Search among crystals that contain cadmium for a target band gap

Which of 9 crystals that contain cadmium has a band gap of 1.32 eV, within 0.06 eV? The search answers this by calculating one candidate at a time with r2SCAN in GPAW.

The table shows the formation energy for each candidate. These values were obtained in earlier calculations.

<table>
<tr><th>candidate</th><th>formation energy (eV/atom)</th></tr>
<tr><td>Cd4TeSeS2 (P1)</td><td>-0.72</td></tr>
<tr><td>YInCd2O5 (P6_3/mmc)</td><td>-2.09</td></tr>
<tr><td>Cd2SnTe2Se (P-3m1)</td><td>-0.42</td></tr>
<tr><td>CdSnO3 (Pnma)</td><td>-1.64</td></tr>
<tr><td>Ga2CdPbAs4 (I-42m)</td><td>-0.24</td></tr>
<tr><td>Zn3CdTeSe3 (R3m)</td><td>-0.73</td></tr>
<tr><td>Tl2CdCl4 (I4/mmm)</td><td>-1.24</td></tr>
<tr><td>Zn3Cd3Te4SeS (Pm)</td><td>-0.61</td></tr>
<tr><td>Cd2TeSe (P-3m1)</td><td>-0.50</td></tr>
</table>

Among crystals that contain cadmium, a higher formation energy mostly goes with a smaller band gap. The search uses this to pick candidates.

The search starts with Cd4TeSeS2. The result is 0.94 eV.

The value is below the target. The next candidate should have a lower formation energy. Zn3CdTeSe3 has -0.73 eV/atom, and it gives 1.31 eV.

The tolerance is met. The search ends after two runs.